Which of the sheets that contain germanium has the wanted ionisation energy?

This example searches among 8 sheets that contain germanium. The goal is an ionisation energy of 4.556 eV, within 0.050 eV. Each run calculates one candidate with SCAN in VASP 6.6.1. The atomic positions and cells had already been relaxed with PBE.

Start with what is known. Earlier calculations give the following band gaps for the candidates.

| candidate | band gap (eV) |
|---|---|
| GeSnBrN | 1.0 |
| Ge4TeSe3 | 1.1 |
| Ge2TeSe | 1.0 |
| Ge4Te3Se | 0.9 |
| CdGeCl6 | 2.9 |
| Ge2BrN | 1.2 |
| GeSe | 1.3 |
| GeTe | 0.9 |

To choose, we look at earlier results for sheets that contain germanium. There, a higher ionisation energy mostly goes with a larger band gap.

The search begins with Ge2TeSe, which gives 4.477 eV. We are too low. A crystal with a larger band gap should help. Ge4TeSe3 has 1.1 eV and gives 4.546 eV. This matches the target of 4.556 eV, so this crystal is the answer.